## Selecting a crystal from crystals that contain bismuth by its shear modulus

In this section I try to find which of 15 crystals that contain bismuth has a shear modulus of 46 GPa to within 3 GPa, calculating the shear modulus of one candidate after another with MACE-MPA-0 in MACE. For each of the candidates, the mean nearest-neighbour distance had already been calculated previously, and the values are listed below.

| candidate | mean nearest-neighbour distance (Å) |
|---|---|
| AlGaBi2 (Cm) | 2.769 |
| NaZr2BiO6 (Fm-3m) | 2.253 |
| Li4Sc2BiSbS8 (P-1) | 2.638 |
| NaZr2BiO6 (R3) | 2.138 |
| GeSnBi4Te8 (C2/m) | 3.043 |
| LaAl2BiO6 (P4/mmm) | 2.061 |
| FeMoBiP (P3m1) | 2.464 |
| Ca4BiPO (I4mm) | 2.594 |
| Ta4Fe4Bi3Sb (P-43m) | 2.572 |
| LiTi2BiO6 (P4/mmm) | 2.090 |
| HgSiBiN (P3m1) | 2.130 |
| BiSb3Te4Se2 (Cm) | 2.916 |
| ScGaBi2O6 (R-3) | 2.112 |
| BiSbS2O2 (Cmmm) | 2.331 |
| K6BiAs (P4/mmm) | 3.613 |

Among crystals that contain bismuth, previous results suggest that when the mean nearest-neighbour distance is larger, the shear modulus is mostly lower, so this relation was used to select candidates.

The first calculation was done for NaZr2BiO6 (R3), and the result is 57 GPa. This is too high, so the next candidate should have a larger mean nearest-neighbour distance: NaZr2BiO6 (Fm-3m), with a mean nearest-neighbour distance of 2.253 Å, which gives 62 GPa. The value for NaZr2BiO6 (Fm-3m) moved away from the target instead of toward it, so the mean nearest-neighbour distance is not the whole story, and further candidates were tried. Because the last result is too high, FeMoBiP was taken next, as its mean nearest-neighbour distance of 2.464 Å is larger, and the calculation gives 44 GPa. That is within the tolerance, which identifies this crystal as the one being searched for.